Finding the strain along [100] under uniaxial stress that gives SiS2 (I-42d) the wanted volume per atom

The target was a volume per atom of 21.927 Å³ for SiS2 (I-42d), with a tolerance of 0.030 Å³, and the setting to find was the strain along [100] under uniaxial stress. All runs used r2SCAN in the unnamed code. I was limited to runs at -4.5, -3, -1.5 and 0 %, so no intermediate settings were tried.

Starting at 0 %, I got 22.356 Å³. With the result too high, I used the fact that stretching a crystal usually gives it more volume to pick the side of the next step. -3 % gave 21.914 Å³. The result was within the tolerance, which ended the search after two runs. By interpolation between the runs, the value of exactly 21.927 Å³ corresponded to roughly -2.91 %.